Searching crystals that contain potassium for a given band gap

Which of 10 crystals that contain potassium has a band gap of 8.073 eV, within 0.100 eV? Candidates are calculated one at a time, using r2SCAN in VASP. Structure relaxation used a different method: PBE.

The table below gives the known mean atomic mass of each candidate.

```json
[
  {"candidate": "K5AgS3", "structure": "P-62m", "mean atomic mass (u)": 44.39},
  {"candidate": "KPb2IO6", "structure": "Fm-3m", "mean atomic mass (u)": 67.64},
  {"candidate": "KLiNb2O6", "structure": "R32", "mean atomic mass (u)": 32.78},
  {"candidate": "K2Si2Ge2O7", "structure": "P-3m1", "mean atomic mass (u)": 30.12},
  {"candidate": "K2Al2SO3", "structure": "R-3m", "mean atomic mass (u)": 26.53},
  {"candidate": "K2SiF6", "structure": "Fm-3m", "mean atomic mass (u)": 24.47},
  {"candidate": "K2ReI6", "structure": "Fm-3m", "mean atomic mass (u)": 113.98},
  {"candidate": "K8Ag2Au2Bi3Sb", "structure": "Cm", "mean atomic mass (u)": 104.45},
  {"candidate": "K4Li2AsP", "structure": "Amm2", "mean atomic mass (u)": 34.52},
  {"candidate": "K2TaNbS6", "structure": "Fm-3m", "mean atomic mass (u)": 54.44}
]
```

Earlier results for crystals that contain potassium show a trend. Those with a higher mean atomic mass mostly have a smaller band gap. This guides the choice.

Candidate one is K5AgS3. Result: 1.497 eV. The result falls short of the target. So the search moves to a lower mean atomic mass, picking K2SiF6 (24.47 u). The result is 8.124 eV. This is the crystal sought. The search ends.